**Screening of crystals that contain zinc for a target band gap**

A search is made among 15 crystals that contain zinc for a band gap of 1.02 eV, within 0.09 eV. One candidate at a time is calculated, with r2SCAN in the unnamed code. Values of formation energy from earlier calculations are given for each candidate in the table below.

```
candidate       structure  formation energy (eV/atom)
MgZn3O4                Cm                       −1.94
BaZnSeO                Pm                       −1.87
Mg7ZnSe8             Cmmm                       −1.34
NaZn4Sb2             R-3m                        0.02
ZnAg2SnSe3S            Cm                       −0.44
MgZn2Se3             Pmm2                       −1.04
MgZn4O5              C2/m                       −1.82
ZnNiSb       half-Heusler                       −0.24
ZnCd2O3              Imm2                       −1.30
Ac2ZnGe           Heusler                       −0.46
CaZn5Te6            P-31m                       −0.45
ZnGa2SnN4           I-42m                       −0.35
ZnBe2CdTe4             Cm                       −0.48
MgZn3S4              P3m1                       −1.15
Zr2ZnPbS6            Pmm2                       −1.23
```

Among crystals that contain zinc, a higher formation energy has mostly gone with a smaller band gap in earlier results. The choice is guided by this.

For ZnNiSb, taken first, the band gap is 0.00 eV. Too low. Next comes MgZn2Se3, whose formation energy is lower (−1.04 eV/atom). Result: 2.21 eV. Linear estimate: a formation energy of about −0.61 eV/atom. Nearest remaining candidate: ZnBe2CdTe4, at −0.48 eV/atom. Result: 2.23 eV. The rule of thumb fails for ZnBe2CdTe4: its result lies further from the target. The formation energy therefore does not decide alone. More candidates follow. To bring the result down, ZnGa2SnN4 is calculated next, with a higher formation energy of −0.35 eV/atom. It gives 1.08 eV. The crystal sought has been found.